We look among 12 sheets that contain tungsten for one with an electron affinity of 3.906 eV, within 0.030 eV. Each candidate is calculated separately with PBE+D3(BJ) in the unnamed plane-wave code.

Previous calculations have already given the band gap of all candidates, summarised below.

\begin{tabular}{lrr}
\hline
candidate & form & band gap (eV) \\
\hline
WMoSe4 & 5 layers & 0.88 \\
W2MoS6 & single layer & 1.83 \\
WS2 & turned 180°, S over W & 1.36 \\
WMoSe2S2 & 5 layers & 0.86 \\
WSe2 & 2 layers & 1.27 \\
WMoS4 & 3 layers & 1.01 \\
Cu2WS4 & 2 layers & 1.52 \\
WMo2S6 & single layer & 1.71 \\
W4MoS10 & single layer & 1.85 \\
Re2WMo2S10 & single layer & 0.30 \\
WMoO4 & 2 layers & 0.97 \\
W2Se3S & single layer & 1.67 \\
\hline
\end{tabular}

For sheets that contain tungsten, earlier results suggest a simple rule: a larger band gap usually means a smaller electron affinity. We let this rule steer the search.

1. The first candidate is WMoSe4, and its electron affinity comes out as 3.981 eV.
2. The value exceeds the target. Next is WMoO4, with a larger band gap, namely 0.97 eV. The calculation gives 5.352 eV.
3. This is a step in the wrong direction: WMoO4 moved away from the target even though the band gap suggested otherwise. We carry on. To bring the result down, the search picks a crystal with a larger band gap: W4MoS10 (1.85 eV). It gives 3.884 eV.

This crystal matches the target of 3.906 eV, and the search ends after three runs.